This search looks among 12 crystals that contain tin for a volume per atom of 25.039 Å³, within 0.500 Å³, calculating one candidate at a time with MACE-MPA-0+D3(BJ) in MACE.

For every candidate, the mean atomic mass is known in advance:

```
candidate          mean atomic mass (u)
GeSnO4 (Cmmm)                      42.6
Si4SnC5 (I-4m2)                    29.1
SnSe2 (P6_3mc)                     92.2
ZrSnO4 (P-42_1m)                   45.7
Sn4TeSeS6 (R3m)                    72.8
PtSn2S6 (C2/m)                     69.4
KYSn2O6 (Amm2)                     46.1
Ba3Sn2O7 (I4/mmm)                  63.5
GeSn3Se8 (P-3m1)                   88.4
Sr2HfSnO6 (Fm-3m)                  56.8
SnSiO4 (P2)                        35.1
SnF4 (I4/mmm)                      38.9
```

The choice is guided by earlier results for crystals that contain tin: those with a higher mean atomic mass mostly have a larger volume per atom.

The first candidate is Sr2HfSnO6, with a volume per atom of 13.708 Å³. SnSe2 follows, as its mean atomic mass of 92.2 u is higher and the last result was too low. The result is 25.954 Å³. Using a straight line through the last two results, the target mean atomic mass is about 89.6 u. Among the remaining candidates GeSn3Se8 is closest, at 88.4 u, and yields 24.766 Å³. With the target of 25.039 Å³ met within the tolerance, this crystal is the one that was looked for.